Selection of a crystal with a target effective electron mass from crystals that contain magnesium

Calculations with r2SCAN in the unnamed plane-wave code are used to identify which of 15 crystals that contain magnesium has an effective electron mass of 0.40 mₑ, within 0.01 mₑ. The candidates are treated one at a time.

Values of the minimum direct gap, known from earlier calculations, are tabulated below for all candidates.

```
candidate       structure  minimum direct gap (eV)
MgGa2O4              Imma                     3.45
MgPbAsP        I2_12_12_1                     0.48
MgWN2            P6_3/mmc                     1.88
Mg2SnSe3            P-3m1                     1.35
Mg2Zn2HgSe5         I-4m2                     1.41
MgSc2GeO6          P2_1/c                     5.06
Mg2Cd2TeS3           P3m1                     0.84
Mg3Zn2CdSe3S3        P31m                     2.37
Sr2MgS3             P-3m1                     3.65
MgPb3Te2Se2           R3m                     1.04
Mg4Zn3O7             C2/m                     3.68
BaSr2MgSn2O8        P-3m1                     2.94
MgCu2SiS4           I-42m                     2.12
Mg2Zn5Te6S            R3m                     1.18
MgCdS2               P3m1                     2.49
```

Earlier results for crystals that contain magnesium show that those with a larger minimum direct gap mostly have a larger effective electron mass. This guides the choice of candidates.

The first crystal calculated is MgPb3Te2Se2, with the result 0.24 mₑ. Since the value is too low, a candidate with a larger minimum direct gap follows, namely Mg2Zn2HgSe5 with 1.41 eV. The calculation gives 0.15 mₑ. The result for Mg2Zn2HgSe5 moved away from the target, contrary to the rule of thumb, so the minimum direct gap is evidently not the only factor. The search continues. As the value falls short of the target, the next candidate is chosen with a larger minimum direct gap. This is MgCu2SiS4 (2.12 eV), which yields 0.28 mₑ. A straight line through the last two results puts the target at a minimum direct gap of about 2.78 eV. BaSr2MgSn2O8 comes nearest among those left, at 2.94 eV. It gives 0.40 mₑ. This identifies the crystal sought, after four runs.